Goal: find the pressure at which Fe5Ni2Pt3 (P4/mmm) has a lattice parameter c of 18.0518 Å, within 0.0080 Å. We use MACE-MPA-0 calculations in MACE. Values are available at 0, 2.5, 5 and 10 GPa. Other settings have no entries.

The search begins at 0 GPa, with a result of 18.0901 Å. The value so far is too high. Since pressure usually shortens the lattice parameters, the next run uses 5 GPa. It gives 18.0071 Å. Drawing a straight line through the last two results puts the target near 2.3 GPa. The closest setting we can use is 2.5 GPa. The result is 18.0479 Å. This is close enough to 18.0518 Å. The search is complete.